Finding a crystal with a set electron affinity among films with (010) faces that contain phosphorus

We have 12 films with (010) faces that contain phosphorus and want one with an electron affinity of 3.893 eV, allowing 0.040 eV. Calculations with PBE in GPAW 26.7.0 are made for one candidate at a time. The atomic positions and cell shapes come from an earlier relaxation with PBEsol.

Below is the band gap of each candidate, taken from earlier calculations.

```
candidate          crystal structure    film  band gap (eV)
AlB3PN3(010)                      Cm   7.0 Å            0.9
AlGa5P6(010)                      Cm  17.3 Å            1.1
AlInP2(010)                   Pmc2_1  20.8 Å            1.4
Ga2InAsP2(010)                  Imm2  12.0 Å            0.6
GaIn2AsP2(010)                  Imm2  12.3 Å            1.0
AlGa2AsP2(010)                    Cm   7.8 Å            1.2
AlGaIn2P4(010)                    Cm  10.0 Å            1.5
AlGaInP3(010)                     Cm   5.9 Å            0.6
Al2GaP3(010)                    Imm2  11.6 Å            1.3
MgSiP2(010)                   Pna2_1  12.1 Å            1.7
Al3GaP4(010)                      Cm   5.8 Å            1.2
AlGa4InAs2P4(010)                 Cm   5.9 Å            0.2
```

To choose the next candidate, we use a trend seen in earlier results for films with (010) faces that contain phosphorus: where the band gap is larger, the electron affinity is mostly smaller. The search opens with AlGaInP3(010). Its electron affinity is 4.885 eV. The result is above the target. We therefore try MgSiP2(010), with a larger band gap of 1.7 eV, and obtain 3.933 eV. This value is within the tolerance, so this crystal is the one we wanted.